The question was what strain along [010] under uniaxial stress brings the density of HfTiIr2Si4 (Pm) to 10.383 g/cm³, give or take 0.007 g/cm³. I searched for the answer with PBEsol in VASP 6.6.1. I can't choose the setting freely. The runs can be done at -3, -2, -1 and 0 % and at no other values.

I began with 0 %, which gave 10.331 g/cm³. The last result was too low, and since stretching a crystal usually lowers its density, -1 % was the sensible next setting. That run gave 10.369 g/cm³. That moved toward the target, though not enough. I continued to -2 % and got 10.403 g/cm³. I ended without a setting that works. -2 % and -1 % are adjacent settings whose results bracket 10.383 g/cm³, yet both miss the tolerance. -1 % comes closest at 10.369 g/cm³, and interpolating linearly puts the target near -1.4 %.